Among 13 crystals of four elements, one with an elastic constant C12 of 96.6 GPa is sought. The tolerance is 5.0 GPa. Calculations run one by one with MACE and MACE-MPA-0.

The table below lists one value per candidate. That value is the volume per atom, taken from earlier calculations.

```
candidate            volume per atom (Å³)
RbLuAsI (R3m)                       34.55
LiAgBi2O6 (R3)                      13.57
CaHgSeO (P3m1)                      24.38
Ba3CaSb2O (P4/mmm)                  42.42
ZrSi5Ge2C4 (R3)                     14.05
YbLuAl2O6 (P-3m1)                   11.65
K2Ca2SbAs (P4mm)                    35.54
TiCoSi2Ge2 (R3m)                    15.51
Ti2TaNbRu4 (P4/mmm)                 15.24
FeNi5PdRe (P4/mmm)                  12.19
Na4ZnAsP (R3m)                      25.98
CoPdSiGe (P4mm)                     13.53
Al8Sb3As3P2 (P3m1)                  24.85
```

Among crystals of four elements, a larger volume per atom mostly goes with a lower elastic constant C12. This rule comes from earlier results. It is used to pick the next candidate. First, CoPdSiGe is calculated. It gives 145.5 GPa. This is above the target. The next candidate should have a larger volume per atom. The choice is Al8Sb3As3P2 (24.85 Å³), which gives 50.8 GPa. The target is higher. Hence TiCoSi2Ge2 is tried, whose volume per atom is smaller at 15.51 Å³. Its value is 85.4 GPa. The value is too low. The search moves to a smaller volume per atom. For ZrSi5Ge2C4, with 14.05 Å³, the result is 96.0 GPa. This is the crystal sought. The search stops after four runs.